AlGa3In2As6 (Cm): adjusting share of As replaced by Sb to reach a given density

At what share of As replaced by Sb does AlGa3In2As6 (Cm) have a density of 5.388 g/cm³, to within 0.009 g/cm³? I find out with calculations in the unnamed plane-wave code, using PBEsol. The available settings are limited to 0, 16.7, 66.7, 83.3 and 100 %. No other settings can be run.

The run at 66.7 % comes first and gives 5.364 g/cm³. The value is below the target. A single run does not tell me the direction, so I try 16.7 % next and get 5.238 g/cm³. Drawing a straight line through the two latest results, I expect the target at roughly 76 %. The nearest setting I can use is 83.3 %. It gives 5.389 g/cm³. The result falls inside the tolerance, and I stop the search at this point.